Among 10 crystals that contain copper, I want one whose maximum zone-centre phonon frequency without LO shift is 275.4 cm⁻¹, within 20.0 cm⁻¹. I run PBE in VASP 6.6.1, one candidate after another.

From previous calculations, the candidates have the following mean nearest-neighbour distances:

```
candidate   structure  mean nearest-neighbour distance (Å)
Cu2Pt       CdI2 type                               2.5865
TiAlNiCu         P4mm                               2.5444
CsCu3S2         P-3m1                               2.4211
In3Cu          P4/mmm                               2.9580
NiCu          WC type                               2.5086
InCuO2       P6_3/mmc                               1.9425
CuAu2TeS3I         Cm                               2.3807
Mg3CuO4         Pm-3m                               2.1223
SrCu2O2      I4_1/amd                               1.9787
Cs2CuAsBr6      Fm-3m                               2.9224
```

I rely on a trend seen in earlier results for crystals that contain copper: a larger mean nearest-neighbour distance usually means a lower maximum zone-centre phonon frequency without LO shift. First candidate: Cs2CuAsBr6. Result: 151.4 cm⁻¹. Too low a result was obtained, and the next candidate, Cu2Pt, was picked for its smaller mean nearest-neighbour distance of 2.5865 Å. Its result is 235.0 cm⁻¹. The last two results, joined by a straight line, point to a mean nearest-neighbour distance of about 2.4242 Å. I pick CsCu3S2, at 2.4211 Å, and get 414.5 cm⁻¹. A straight line through the last two results puts the target at a mean nearest-neighbour distance of about 2.5493 Å. Of those left, TiAlNiCu comes nearest, at 2.5444 Å. It gives 286.8 cm⁻¹. That is the crystal sought. I needed four runs to find it.